The aim is to find the biaxial strain in the (001) plane at which the strain normal to the plane of Ni3Cu3Sn2 (Pmm2) comes to -0.5 %, within 0.1 %. Calculations with MACE-MPA-0 in MACE are used for this. The runs are restricted to the settings -1, -0.5, +0.5 and +1 %. Intermediate values cannot be computed.

At +1 %, the first calculation yields -1.1 %. As a crystal that is stretched in a plane usually gets thinner across it, and the present result is too low, the setting -0.5 % lies on the appropriate side. Its run gives 0.6 %. The last two runs, joined by a straight line, point to about +0.47 %. At +0.5 %, the nearest setting available, the result is -0.5 %. The result lies within the tolerance of the target value, so the search is complete after three runs.

For reference, the runs are collected in the following table in the order carried out.

<table>
<tr><th>strain (%)</th><th>normal strain (%)</th></tr>
<tr><td>1</td><td>-1.1</td></tr>
<tr><td>-0.5</td><td>0.6</td></tr>
<tr><td>0.5</td><td>-0.5</td></tr>
</table>